Density of Ni (fcc) as a function of strain along [111] under uniaxial stress

At which strain along [111] under uniaxial stress does the density of Ni (fcc) reach 9.205 g/cm³, within 0.008 g/cm³? r2SCAN calculations in GPAW 26.7.0 answer this. The entries for this crystal cover -1.5, -0.75, 0, +0.75 and +1.5 % and no other settings.

The search begins at −1.5 % with a result of 9.315 g/cm³. The last result is too high. As stretching a crystal usually lowers its density, the next candidate is −0.75 %, whose run gives 9.279 g/cm³. The last two results, joined by a straight line, point to about +0.79 %. At +0.75 %, the nearest setting, the result is 9.204 g/cm³. This satisfies the tolerance. No more settings are tried.